Which of 12 films that contain nitrogen has a minimum direct gap of 2.11 eV, within 0.08 eV? The search answers this by calculating one candidate at a time with PBE in VASP.

The following table gives the mean nearest-neighbour distance of each candidate. The values come from earlier calculations.

| candidate | crystal structure | film | mean nearest-neighbour distance (Å) |
|---|---|---|---|
| Al3GaIn2N6(10-10) | P31m | 4.9 Å | 1.90 |
| AlGa2N3(010) | Imm2 | 14.3 Å | 1.91 |
| LiNO2(110) | Imm2 | 13.9 Å | 1.50 |
| ZrWN2O2(010) | Pc | 5.1 Å | 1.92 |
| Sc5InN6(100) | C2/m | 14.4 Å | 2.18 |
| HfGeN2O(010) | Cc | 6.2 Å | 1.83 |
| InAlN2(110) | I-42d | 8.4 Å | 1.93 |
| Ga3AlN4(010) | Cm | 4.8 Å | 1.87 |
| Al2Ga2PN3(110) | Fmm2 | 9.5 Å | 1.93 |
| Al3Ga2N5(11-20) | – | 8 Å, Ga at the surface | 1.87 |
| CsLaNF(11-20) | R3m | 7.7 Å | 2.46 |
| YScAlN3(001) | – | 13 Å, Y at the surface | 2.10 |

Among films that contain nitrogen, a larger mean nearest-neighbour distance mostly goes with a smaller minimum direct gap. The search uses this to pick candidates. The first run is for Al2Ga2PN3(110). It gives 1.01 eV. This is below the target. The next crystal is LiNO2(110), whose mean nearest-neighbour distance of 1.50 Å is smaller. It gives 2.07 eV. The tolerance is met. The search ends after two runs.